I sought the pressure at which the volume per atom of PtSe2 (CdI2 type) reaches 19.636 Å³ within 0.030 Å³, using PBE+D3(BJ) calculations in VASP 6.6.1. Calculations can be carried out only at the following settings: 0, 0.5, 1, 1.5 and 2 GPa.

I started the search at 0 GPa, which gave 19.784 Å³.

It is known that pressure lowers the volume per atom. As my value so far was too high, I moved to 0.5 GPa, where the calculation gave 19.626 Å³. The result agrees with the target within the tolerance, and the search was complete after two runs.